Out of 14 crystals of the CsCl type, we want the one with a Young's modulus of 30.0 GPa within 7.0 GPa. The Young's modulus comes from PET-OMat-S calculations in UPET, done candidate by candidate. From earlier calculations we already know the volume per atom of every candidate. Here they are:

<table>
<tr><th>candidate</th><th>volume per atom (Å³)</th></tr>
<tr><td>YZn</td><td>22.922</td></tr>
<tr><td>ZrPt</td><td>18.884</td></tr>
<tr><td>AlPd</td><td>14.557</td></tr>
<tr><td>NiB</td><td>7.937</td></tr>
<tr><td>MnW</td><td>13.499</td></tr>
<tr><td>CaTl</td><td>29.781</td></tr>
<tr><td>FeSn</td><td>15.434</td></tr>
<tr><td>YCu</td><td>20.908</td></tr>
<tr><td>ZrRu</td><td>17.496</td></tr>
<tr><td>HfZn</td><td>17.985</td></tr>
<tr><td>HfCu</td><td>16.906</td></tr>
<tr><td>ZrZn</td><td>18.631</td></tr>
<tr><td>AlIr</td><td>13.694</td></tr>
<tr><td>LiHg</td><td>18.527</td></tr>
</table>

Earlier results tell us that for crystals of the CsCl type, the Young's modulus is mostly lower when the volume per atom is larger. That guides the choice here.

Our first calculation is for HfCu: 81.1 GPa. Above target, so we go to YCu, whose volume per atom is larger at 20.908 Å³. Result: 86.8 GPa. The result for YCu moved away from the target, against the rule of thumb, so the volume per atom is not all that counts. We carry on with the search. To bring the value down we choose a larger volume per atom: YZn has 22.922 Å³ and gives 82.0 GPa. Too high. The next candidate is CaTl, with a larger volume per atom of 29.781 Å³, and it gives 27.7 GPa. That is close enough to 30.0 GPa, and this crystal is the one we were after.